For Sc5InN6 (C2/m), the share of Sc replaced by Al was sought at which the lattice parameter c equalled 5.9118 Å to within 0.0090 Å. All runs used r2SCAN in VASP. Runs were restricted to 0, 40, 60, 80 and 100 %.

The starting point was 60 %. The result was 6.1500 Å. Too high. A further run at 80 % was made to establish the direction and returned 5.9289 Å. The step had not gone far enough. Going on to 100 % gave 5.8832 Å. The search was closed with no setting inside the tolerance. Results for 80 % and 100 %, which were neighbours in the available set, lay on either side of 5.9118 Å. 80 % gave the closer value, 5.9289 Å. A straight-line fit between them reached the target at approximately 87 %.